# Finding the share of As replaced by N at which BAs (zinc blende) reaches a set shear modulus

The question is at which share of As replaced by N the shear modulus of BAs (zinc blende) comes to 383 GPa, within 10 GPa. The runs use PBEsol in Quantum ESPRESSO. Calculations can be done at 0, 25, 50, 75 and 100 % and at no other setting.

Run 1 is at 25 %. It gives 148 GPa. The value so far is too low. A second run follows at 75 %, to see which way to go. Result: 236 GPa. The direction was right. The next run is at 100 %, further along. Result: 388 GPa. This is close enough. The search stops. Exactly 383 GPa lies at about 99.2 %, interpolated between the runs.

Below is the full list of runs, in the order they were carried out.

| share replaced (%) | shear modulus (GPa) |
|---|---|
| 25 | 148 |
| 75 | 236 |
| 100 | 388 |